Finding the biaxial strain in the (0001) plane that gives NbMoCN (P3m1) a chosen in-plane stress

This section searches for the biaxial strain in the (0001) plane that gives NbMoCN (P3m1) an in-plane stress of 15.55 GPa, within 2.00 GPa, using AM05 in Quantum ESPRESSO. Calculations are available only at the following settings: -2.4, -1.2, +1.2 and +2.4 %.

The first run, at −1.2 %, gives −8.61 GPa.

The next run uses +2.4 %. It was chosen because the value so far is too low and because more stretching needs more tensile stress. The result is 14.36 GPa.

That is close enough to 15.55 GPa to fall within the tolerance, and the search stops after two runs.